The task is to find, among 10 crystals that contain germanium, one with a mean nearest-neighbour distance of 1.9726 Å, give or take 0.0200 Å. Each candidate is calculated in turn with r2SCAN in VASP 6.6.1.

We already know the mean atomic mass of all candidates. Here it is:

| candidate | structure | mean atomic mass (u) |
|---|---|---|
| NiPtSiGe | Pmn2_1 | 89 |
| Ni8Si6GeSn | Amm2 | 52 |
| Si3Ge9Sn4 | P3m1 | 76 |
| Pd3PtSiGe3 | Imm2 | 95 |
| GeO2 | P6_3/mmc | 35 |
| Si3GeSnC3 | Pm | 39 |
| SiGe5 | Imm2 | 65 |
| Hf2Ge | I4/mcm | 143 |
| Ag2GePbSe4 | Ama2 | 101 |
| Ca2GeO4 | I4/mmm | 31 |

Past calculations on crystals that contain germanium point to a trend. A higher mean atomic mass mostly comes with a larger mean nearest-neighbour distance. This guides the choice of candidates. The first calculation is for Ni8Si6GeSn. It yields 2.3262 Å. This is above the target. A candidate with a lower mean atomic mass should help, and Ca2GeO4 has one, at 31 u. Its result is 1.9903 Å. That result is close enough to the target of 1.9726 Å. The search ends with this crystal.